The question: which of 15 germanium-doped crystals has a substitution energy of 1.5 eV, within 0.1 eV? We calculate the substitution energy with r2SCAN in the unnamed code, one candidate at a time. For reference, these are the distances to the site's neighbours of the candidates from earlier calculations.

```
candidate    crystal structure                                                               defect  mean distance to neighbours (Å)
TaNbAsP                   Imm2                                           Ge-doped, cell of 36 atoms                            2.615
MgGa2SiN4                I-42m                                           Ge-doped, cell of 40 atoms                            1.912
In4CdP4S                   R3m                                           Ge-doped, cell of 40 atoms                            2.439
Al4SbP3                    R3m                                           Ge-doped, cell of 32 atoms                            2.454
Al8Mo3                    C2/m                                           Ge-doped, cell of 33 atoms                            2.772
CdSiP2                   I-42d                                           Ge-doped, cell of 40 atoms                            2.588
MgSiN2                  Pna2_1                                           Ge-doped, cell of 32 atoms                            2.218
TiPt3Si4                    Pm                                           Ge-doped, cell of 32 atoms                            2.665
La5Sb3                P6_3/mcm                                           Ge-doped, cell of 32 atoms                            3.478
Na4HgP2                   R-3m                                           Ge-doped, cell of 28 atoms                            2.483
FeCo2Si                Heusler                                           Ge-doped, cell of 32 atoms                            2.460
Ga3AlAs4                 P-42m  Ge-doped, −1.2% biaxial strain in the (001) plane, cell of 32 atoms                            2.506
Al7AgPt5Ru2                 Cm                                           Ge-doped, cell of 45 atoms                            2.840
Ca3SnO                   Pm-3m                                           Ge-doped, cell of 40 atoms                            3.367
Zn2GaNO2                Cmc2_1                                           Ge-doped, cell of 36 atoms                            1.834
```

We can use a trend from earlier results. For germanium-doped crystals, the substitution energy is mostly lower where the distance to the site's neighbours is larger. First up is Ge-doped MgGa2SiN4, with a substitution energy of 3.0 eV. That is too high, so next we take a crystal with a larger distance to the site's neighbours: Ge-doped MgSiN2, whose distance to the site's neighbours is 2.218 Å. It gives 7.1 eV. The rule of thumb fails for Ge-doped MgSiN2, whose result moves away from the target. The distance to the site's neighbours is not everything, so the search goes on. Since the result is above the target, we pick Ge-doped Ca3SnO, with a larger distance to the site's neighbours of 3.367 Å. Result: 0.4 eV. Since the result is below the target, we pick Ge-doped Al7AgPt5Ru2, with a smaller distance to the site's neighbours of 2.840 Å. Result: 0.7 eV. That is too low, so next we take a crystal with a smaller distance to the site's neighbours: Ge-doped TaNbAsP, whose distance to the site's neighbours is 2.615 Å. It gives 1.1 eV. Going by a straight line through the last two points, a distance to the site's neighbours of about 2.390 Å should hit the target. The nearest candidate left is Ge-doped In4CdP4S (2.439 Å), giving 1.5 eV. This crystal meets the target, and we stop after six runs.